This search sought the share of Ga replaced by B giving ScAlGa2N4 (P3m1) a density of 4.5 g/cm³, within 0.1 g/cm³. All runs used r2SCAN with VASP 6.6.1. Runs were possible only at 0, 16.7, 66.7, 83.3 and 100 %.

Run 1 was made at 100 % and gave 3.4 g/cm³. The search opened at an extreme setting. The value there was under the target, so the next run moved inward to 66.7 %, which yielded 4.0 g/cm³.

A straight line through the two latest runs gave about 39 % for the target, so the next run was at 16.7 %, the closest available. It gave 4.5 g/cm³. The tolerance was met at this point, and the search for 4.5 g/cm³ was complete.